This search looks for a shear modulus of 60.10 GPa, within 2.00 GPa, among 11 crystals of three elements. Each candidate is calculated in turn with PET-OMAD-S in UPET.

Earlier calculations give the volume per atom of each candidate, as listed below.

```
candidate         volume per atom (Å³)
WSnO5 (Pmc2_1)                   15.82
Mg3CdTe4 (P-43m)                 33.55
BPO4 (I-4)                       10.71
LiMg2Ag3 (P-3m1)                 16.94
AlGa3P4 (R3m)                    20.20
Sr2CaO3 (P-3m1)                  15.68
YGaN2 (Cm)                       14.10
Ti3InGe (Pm-3m)                  20.36
CuPtSn2 (P-3m1)                  19.24
SnPb6S7 (R-3)                    25.42
LiBeSb (P4/nmm)                  17.44
```

Previous results on crystals of three elements indicate that the shear modulus is mostly lower where the volume per atom is larger. The search relies on this trend. The search begins with Ti3InGe. Its shear modulus is 27.98 GPa. Since the value is below the target, we try YGaN2, with a smaller volume per atom of 14.10 Å³. This gives 45.41 GPa. The result is too low. We therefore pick a crystal with a smaller volume per atom: BPO4, at 10.71 Å³. It gives 59.75 GPa. The search is complete after three runs, as this crystal meets the target within the tolerance.